**Band gap of GaInS3 (C2/m) as a function of biaxial strain in the (100) plane**

The task: find the biaxial strain in the (100) plane at which the band gap of GaInS3 (C2/m) comes to 1.63 eV, within 0.02 eV. The runs use GLLB-SC in GPAW. Before these calculations, the crystal structures had been relaxed with another method, PBE. Only a limited set of settings is available. It consists of -2, -1, 0, +1 and +2 %.

The search begins at 0 %, with a result of 1.80 eV. The result is too high. One run says nothing about direction. So +1 % is tried. The result is 1.70 eV. Draw a straight line through the last two results. It hits the target at about +1.7 %. We run the nearest setting, +2 %, and get 1.62 eV. The result matches 1.63 eV within the tolerance. We stop here.

Here are the runs, in the order in which they were carried out.

| strain (%) | band gap (eV) |
|---|---|
| 0 | 1.80 |
| 1 | 1.70 |
| 2 | 1.62 |